We search 13 crystals of four elements for a lattice thermal conductivity at 300 K of 25.30 W/(m K), within 2.00 W/(m K), calculating one candidate at a time with PET-OMAD-S in UPET 0.3.1. Earlier calculations give the Debye temperature of each candidate:

| candidate | structure | elastic Debye temperature (K) |
|---|---|---|
| Ba2TiSnO6 | Fm-3m | 535 |
| AlB2AsP2 | I-4m2 | 617 |
| AlGa3InSb5 | R3m | 230 |
| Ga6Sb2AsP3 | P3m1 | 308 |
| Zn2AlAgSe4 | I-42m | 250 |
| KLiZnTe2 | I-4m2 | 172 |
| Zn3HgSe2S2 | P3m1 | 245 |
| Sc2AlInN4 | R-3m | 686 |
| AlGa3InN5 | R3m | 559 |
| YSc2In2N5 | R-3m | 592 |
| ZnCdTeSe | Pmm2 | 197 |
| GaCd2AgSe4 | I-42m | 196 |
| KLiCdTe2 | I-4m2 | 139 |

For crystals of four elements, earlier results link a higher Debye temperature to a higher lattice thermal conductivity at 300 K in most cases. We let this steer the search. Our first choice, AlB2AsP2, yields 108.17 W/(m K). We need a lower value, so we choose KLiCdTe2, with a lower Debye temperature of 139 K. Its result is 0.64 W/(m K). Linear estimate: a Debye temperature of about 249 K. Among the remaining crystals, Zn2AlAgSe4 (250 K) comes nearest, and its result is 3.76 W/(m K). The value is too low. Next comes Ba2TiSnO6, whose Debye temperature of 535 K is higher, and it gives 6.47 W/(m K). We need a higher value, so we choose YSc2In2N5, with a higher Debye temperature of 592 K. Its result is 7.56 W/(m K). After five runs, we stop the search. The rule and the results point to a Debye temperature between 592 K and 617 K, and no candidate we have not yet tried lies in that window. YSc2In2N5 comes closest, with 7.56 W/(m K).